The task was to set the pressure so that Mg2ZnCdO4 (R-3m) had a lattice thermal conductivity at 300 K of 7.33 W/(m K), within 0.30 W/(m K). Calculations with PET-OMat-S in UPET 0.3.1 answered it. We could run the calculations at 0, 5, 10 and 15 GPa and at no other settings.

We started at 0 GPa. The result was 5.63 W/(m K). The first run sat at the edge of the available settings, and its value came out too low. That left one side to search. 10 GPa came next and gave 9.35 W/(m K). From the last two runs, a straight line gave about 4.6 GPa. We took 5 GPa, the closest available. It gave 7.50 W/(m K). This lay within the tolerance of the target, so we stopped.